Finding the biaxial strain in the (0001) plane that gives Zr3NbC4 (R-3m) a chosen mean nearest-neighbour distance

We want the biaxial strain in the (0001) plane at which Zr3NbC4 (R-3m) has a mean nearest-neighbour distance of 2.318 Å, with a tolerance of 0.002 Å. Each run is a SevenNet-0 calculation in SevenNet. The available settings are -2, -1, 0, +1 and +2 %. Values between them cannot be run.

At -2 %, the first run gives 2.300 Å.

At this point the result is too low. It is known that stretching a crystal usually moves its atoms apart. Applying this, the next setting is -1 %, and the run gives 2.309 Å.

The linear estimate from the last two runs is about 0.0 %. At 0 %, the nearest available setting, the result is 2.318 Å.

This is within the tolerance, so the search ends.

The following table summarizes every run above, listed in the sequence in which it was done.

```
strain (%)  mean nearest-neighbour distance (Å)
-2                                        2.300
-1                                        2.309
0                                         2.318
```